The task is to determine the pressure that brings the density of SnO (Cmc2_1) to 6.936 g/cm³ within 0.020 g/cm³. All runs use PET-OMat-S+D3(BJ) in UPET 0.3.1. The set of permitted settings is 0, 0.5, 1 and 2 GPa. Runs outside this set are not possible.

The search starts at 0 GPa, which gives 6.511 g/cm³. Value so far: too low. Known behaviour: pressure raises the density. Next setting: 1 GPa, result 6.790 g/cm³. From a straight line through the two latest results, the target falls at roughly 1.52 GPa. The closest available setting is 2 GPa. It yields 6.943 g/cm³. The run at 2 GPa gives 6.943 g/cm³, which meets the target of 6.936 g/cm³. Total: three runs.